This search asks at which biaxial strain in the (001) plane the density of NbMoCN (C2) reaches 8.66 g/cm³, within 0.02 g/cm³. PBEsol calculations in VASP answer it. The data set contains runs at -3, -2, -1 and 0 % only.

The search begins at 0 %, which gives 8.54 g/cm³. The value so far is too low. Since stretching a crystal usually lowers its density, the search moves to -1 %, which gives 8.66 g/cm³. This value falls within the tolerance of the target, so the search ends here after two runs.